In this example we wanted to know at which biaxial strain in the (0001) plane the minimum direct gap of CaMg2Sb2 (P-3m1) reached 0.823 eV, within 0.030 eV. We answered this with WC calculations in FLEUR. The structures used here came from an earlier relaxation with PBEsol. We restricted ourselves to 0, +1, +2 and +3 %, because no calculations could be carried out at any other setting.

We started at 0 % and got 1.390 eV. We had started at one end of the range, and the result there was already too high. Because no setting lay further out on that side, the search could only continue in the other direction. The next run used +1 % and returned 1.186 eV. A straight line through the last two runs reached the target at about +2.8 %. The nearest setting available was +3 %, which gave 0.816 eV. Since this was close enough to the target of 0.823 eV, no further runs were needed.